Looking through crystals that contain chlorine for a suitable density

Using VASP with rVV10, the density is calculated for one candidate at a time, to find which of 12 crystals that contain chlorine has a value of 2.968 g/cm³, within 0.070 g/cm³. Each candidate's mean atomic mass is known in advance and appears in the table below.

```
candidate,structure,mean atomic mass (u)
Mg2FeBr5Cl,P3m1,59.9
InAgPCl,P-6m2,72.3
MnCrAl2Cl4O4,Fmm2,30.6
CrCl3,R-3,39.6
AgAuTcCl6,R3,68.3
VSnAs2Cl2,P2/m,65.1
SrPbPCl,Pmm2,90.3
CdCl2,R-3m,61.1
HfCl4,P2/c,64.1
CuCl2,P4/mmm,44.8
Sc2CCl2,P-3m1,34.6
LiAgTcCl6,R3,47.2
```

The choice of candidates was guided by a trend seen in earlier results for crystals that contain chlorine: those with a higher mean atomic mass mostly have a higher density.

1. The first calculation is for Mg2FeBr5Cl and gives 3.900 g/cm³.
2. The value is too high. The next choice is therefore CrCl3, which has a lower mean atomic mass of 39.6 u, and its result is 2.963 g/cm³.

This matches the target of 2.968 g/cm³ within the tolerance, so the search among the crystals ends here.